### Finding a target band gap among films that contain bismuth

Out of 13 films that contain bismuth, we look for a crystal whose band gap comes to 1.380 eV, allowing 0.070 eV. Its band gap is computed candidate by candidate with PBEsol in GPAW 26.7.0.

Earlier calculations give the mean nearest-neighbour distance of each candidate, and these values are listed in the table below.

| candidate | crystal structure | film | mean nearest-neighbour distance (Å) |
|---|---|---|---|
| Li3Bi(0001) | P6_3/mmc | 12.7 Å | 2.726 |
| TaBiTe4(100) | Pmn2_1 | 7.8 Å | 2.707 |
| BiS2(001) | C2/m | 4.4 Å | 2.390 |
| BiP(11-20) | R3m | 10.2 Å | 2.631 |
| BiF3(010) | Pnma | 7.2 Å | 2.240 |
| GaBi(110) | zinc blende | 6.7 Å | 2.736 |
| InBi(100) | P4/nmm | 14.7 Å | 3.088 |
| AlInBiP(11-20) | R3m | 8.6 Å | 2.493 |
| Mn2BiAs(11-20) | P-6m2 | 7.6 Å | 2.508 |
| AgBiSCl2(100) | Cmcm | 6.0 Å | 2.484 |
| Ni2BiAs(11-20) | P-6m2 | 5.7 Å | 2.422 |
| In2Bi(11-20) | P-6m2 | 8.1 Å | 3.117 |
| Bi3SbTe3S3(010) | Cm | 6.3 Å | 2.648 |

Since earlier results for films that contain bismuth show that a larger mean nearest-neighbour distance mostly goes with a smaller band gap, the mean nearest-neighbour distance of each candidate serves as a guide in choosing which one to try.

Our first calculation is for Bi3SbTe3S3(010), and it returns a band gap of 0.815 eV. That result is too low, so a crystal with a smaller mean nearest-neighbour distance comes next: Mn2BiAs(11-20), whose mean nearest-neighbour distance is 2.508 Å. It gives 0.000 eV. With Mn2BiAs(11-20), the value moved away from the target rather than toward it. This shows that the mean nearest-neighbour distance is not the only factor, and the search goes on. Being below the target, the result points toward a smaller mean nearest-neighbour distance, so we calculate BiF3(010) (2.240 Å) and find 4.405 eV. A linear estimate from the last two results places the target at a mean nearest-neighbour distance of roughly 2.424 Å. Among those left, Ni2BiAs(11-20), with 2.422 Å, is nearest, and its result is 0.000 eV. A straight line through the last two results puts the target at a mean nearest-neighbour distance of about 2.365 Å. Of the candidates left, BiS2(001) comes nearest, at 2.390 Å, and it gives 1.408 eV. This crystal is therefore the one the search was looking for.